Calculations with HSE06+D3 in VASP determine which pressure brings the lattice parameter a of CS2 (Pnma) to 8.7340 Å, within 0.0300 Å. The settings at which a run can be performed are 0, 0.5, 1, 1.5 and 2 GPa, and no intermediate values are available.

The search starts at 2 GPa, which gives 8.2997 Å. So far the result is too low. It is known that pressure usually shortens the lattice parameters. The next setting is therefore 1 GPa, and it yields 8.5395 Å.

By a linear estimate through the last two points, the target lies at about 0.19 GPa. The next run uses 0 GPa and yields 8.9405 Å. A straight line through the last two runs reaches the target at about 0.51 GPa. The nearest available setting is 0.5 GPa, which gives 8.7184 Å. This meets the target of 8.7340 Å within the tolerance, and the search is complete after four runs.